The phonon-limited hole mobility at 300 K of BaTe (rock salt) is to be brought to 54.5 cm²/(V s), within 1.0 cm²/(V s), by a suitable choice of pressure. The calculations use PBEsol in Quantum ESPRESSO 7.5. Mobilities combine HSE06 bands (VASP) with GGA electron–phonon couplings (Quantum ESPRESSO). Only the settings 0, 1, 2 and 3 GPa are available for runs.

The first run, at 2 GPa, gives 51.0 cm²/(V s). The value is too low, but one run alone does not show the direction. A run at 3 GPa follows and gives 56.6 cm²/(V s). The search ends without a match. The target, 54.5 cm²/(V s), lies between the results of the neighbouring settings 2 GPa and 3 GPa, and both miss it by more than the tolerance. The nearest is 3 GPa at 56.6 cm²/(V s), and linear interpolation places the target near 2.6 GPa.